This search covers 11 crystals of space group P-3m1. The goal is a mean nearest-neighbour distance of 2.927 Å, within 0.020 Å. Candidates are calculated one at a time with PBE+D3(BJ) in GPAW 26.7.0.

The mean atomic mass is already known for each candidate. The table lists it.

```
candidate	mean atomic mass (u)
Ta4RuS8	83.18
VSnTe4	113.34
ReTeS	115.29
Pt2SnTe6	141.61
GaInTe2	109.94
Hf3SnSe8	107.16
GaSbI	106.13
Zr2Se3S	75.24
Sn3Te2Se4	103.02
V2Se2S	58.38
BiSe	143.98
```

We know something about crystals of space group P-3m1 from earlier results. Their mean atomic mass and mean nearest-neighbour distance mostly rise together. So a candidate with a higher mean atomic mass likely has a larger mean nearest-neighbour distance.

We start with ReTeS. The result is 2.500 Å. Too low. We move to a higher mean atomic mass and choose BiSe (143.98 u). The result is 2.933 Å. With 2.933 Å, BiSe hits the target. The search ends after two runs.